PBE calculations in GPAW are used to find at which pressure the mean nearest-neighbour distance of LuNbO4 (P-4m2) equals 2.0661 Å, within 0.0004 Å. The accessible settings are limited to 0, 2.5, 5, 7.5 and 10 GPa, and no intermediate values can be run.

Starting at 0 GPa, the result is 2.0707 Å. Physically, pressure usually brings the atoms closer together. The value so far being too high, the next run uses 5 GPa and produces 2.0660 Å. This is within the tolerance of the target, and the search ends.